The task: find the share of S replaced by Se that gives LiGaS2 (I-42d) a longitudinal speed of sound of 4.35 km/s, within 0.04 km/s. We calculate with HISS+SOC in the unnamed code. We can run the calculation only at 25, 50, 75 and 100 %.

Run one uses 100 % and yields 4.08 km/s. With the first run placed at the extreme end of the range and its result too low, the search could only move in one direction. 50 % was therefore tried next, giving 4.62 km/s.

The last two runs give a linear estimate of about 75 %. We choose 75 %, the closest setting, and find 4.33 km/s. That is close enough to 4.35 km/s, and we stop here after three runs.